I want to find which of the 11 crystals of space group Cm that contain nitrogen reaches a minimum direct gap of 4.29 eV, within 0.10 eV. To answer this I calculate one candidate at a time with LDA in CP2K. From earlier calculations I already have the volume per atom of every candidate. They are listed here.

| candidate | volume per atom (Å³) |
|---|---|
| ScAl3N4 | 11.03 |
| ZrGePb2N4 | 15.64 |
| ScGaInN3 | 13.37 |
| ScGa2BN4 | 10.34 |
| Si2GeSn3N8 | 10.66 |
| GaB3AsN3 | 11.71 |
| Al3BN4 | 9.03 |
| ScAlGaInN4 | 10.16 |
| Al3B3PN5 | 11.60 |
| ScIn2BN4 | 12.23 |
| Al7InP4N4 | 14.96 |

Earlier results for crystals of space group Cm that contain nitrogen show that those with a larger volume per atom mostly have a smaller minimum direct gap. This relation guides the choice among the candidates.

The first candidate is ScAl3N4, with a minimum direct gap of 3.98 eV. The value lies below the target, which points to a smaller volume per atom. The next candidate is Si2GeSn3N8, with 10.66 Å³, and it yields 1.42 eV. The result for Si2GeSn3N8 moved away from the target, against the rule of thumb, so volume per atom is not the only factor. I continue the search. Since the result is below the target, I picked a crystal with a smaller volume per atom: Al3BN4, at 9.03 Å³. It gives 4.22 eV. The result meets the target value 4.29 eV, so this is the crystal I was looking for.